# Finding the biaxial strain in the (001) plane that gives ZrSnPb2O6 (Pm) a chosen density

This search looks for the biaxial strain in the (001) plane that gives ZrSnPb2O6 (Pm) a density of 8.144 g/cm³ ± 0.010 g/cm³. The runs are made with SevenNet-l3i5 in SevenNet. Runs are possible only at -0.75, 0, +0.75 and +1.5 %.

The first run is at 0 % and gives 8.078 g/cm³.

So far the value is too low. It is known that stretching a crystal usually lowers its density. This points to −0.75 % as the next setting. The result is 8.140 g/cm³.

This meets the target of 8.144 g/cm³. The search took two runs.